## Which strain along [11-20] under uniaxial stress gives SiTe2 (CdI2 type) the volume per atom we want?

The task is to find the strain along [11-20] under uniaxial stress at which SiTe2 (CdI2 type) has a volume per atom of 28.787 Å³, within 0.009 Å³, using rVV10 calculations in the unnamed code. The search is confined to -2, -1, 0, +1 and +2 %, as these are the only settings at which runs can be made.

Starting at 0 %, the calculation gives 28.714 Å³.

It is well established that stretching a crystal usually gives it more volume. Given that the current value is too low, +1 % is the natural next choice, and it yields 28.770 Å³.

The last step went the right way but not far enough, so the next run goes further, to +2 %. It gives 28.815 Å³.

Neither +1 % nor +2 % lands within the tolerance, although these neighbouring settings give results on either side of 28.787 Å³. The nearer one is +1 %, with 28.770 Å³. Interpolating in a straight line, the target would be reached at about +1.4 %.